**Exercise: the lattice parameter c of AgAuPd2 (C2/m) as a function of the pressure**

Problem: at which pressure does the lattice parameter c of AgAuPd2 (C2/m) reach 4.8068 Å, within 0.0070 Å? We answer this with EAM calculations in LAMMPS 22 Jul 2025. Calculations are available only at the following settings: 0, 5, 10 and 15 GPa.

To start, we try 0 GPa, which gives 4.9053 Å. So far the result is too high. We know that pressure usually shortens the lattice parameters. Following that, the next run uses 5 GPa and yields 4.8538 Å.

Fitting a straight line to the last two results puts the target at roughly 9.6 GPa. Running at 10 GPa, the nearest setting, gives 4.8103 Å. With this result inside the tolerance, the search ends after three runs.